# CaTe (rock salt): adjusting biaxial strain in the (111) plane to reach a set Debye temperature

The question was at which biaxial strain in the (111) plane the Debye temperature of CaTe (rock salt) reaches 259.38 K, within 0.40 K. We answered it with PBEsol calculations in Quantum ESPRESSO 7.5. Only the settings -3, -2, -1 and 0 % were available for the runs.

A first run was made at 0 % and gave 251.19 K. After the first run at the end of the range gave too low a value, the only settings left were on one side of it. We ran -1 % next. The result was 253.86 K. A linear estimate from the last two runs gave about -3.1 %. At -3 %, the nearest available setting, the result was 259.30 K. That result met the target of 259.38 K, and no further runs were made.